Which of 10 crystals of space group C2/m that contain indium has a Young's modulus of 45 GPa, to within 10 GPa? To answer this, the Young's modulus is calculated candidate by candidate with PET-OMAD-S, using UPET.

The following table lists the formation energy of each candidate, as known from earlier calculations.

```
candidate   formation energy (eV/atom)
Sc2Al2InN5                       -1.26
Na3ScIn2S6                       -1.19
Sc5InN6                          -1.70
YSc6InN8                         -1.74
Ca6InAu                          -0.28
Y2Sc2InN5                        -1.52
ScAlInN3                         -0.99
YSc4InN6                         -1.65
In2Au3Sn                         -0.10
Y9ScIn2N12                       -1.55
```

For crystals of space group C2/m that contain indium, earlier results indicate that a higher formation energy mostly comes with a lower Young's modulus, so the next candidate is picked accordingly. The search starts with In2Au3Sn, whose Young's modulus is calculated to be 29 GPa. Since the result lies below the target, we turn to a crystal with a lower formation energy, namely Ca6InAu at -0.28 eV/atom. It gives 33 GPa. By a straight line through the last two results, the target lies near a formation energy of -0.82 eV/atom. ScAlInN3 comes closest among the rest (-0.99 eV/atom) and gives 299 GPa. The search ends here without a match. Judging from the results so far and the rule that guided the selection, the sought crystal should have a formation energy between -0.99 eV/atom and -0.28 eV/atom, yet none of the untried candidates falls within that interval. The closest result was that of Ca6InAu, with 33 GPa.